Locating the biaxial strain in its plane at which CoSb2Te4 (single layer) attains a given film height

The aim here is to find the biaxial strain in its plane for which CoSb2Te4 (single layer) has a film height of 10.458 Å, within 0.020 Å, using MACE-MPA-0 calculations in MACE 0.3.16. Runs are limited to -1.5, -0.75, 0, +0.75 and +1.5 %, and no intermediate settings are available.

The first run, at 0 %, gives 10.429 Å.

This is too low, and a single run does not show which way to go, so a second run is made at +0.75 %. It gives 10.348 Å.

Since the last step moved away from the target, the next setting is −1.5 %, in the opposite direction. The result is 10.599 Å.

As the target lies between what was found at −1.5 % and at 0 %, the search continues at −0.75 %, which gives 10.510 Å.

None of the available settings gives a result within the tolerance of the target value. The target, 10.458 Å, lies between the results for −0.75 % and 0 %, which are adjacent settings. The closest result is 10.429 Å, for 0 %, and a straight line between the two results meets the target at about −0.27 %.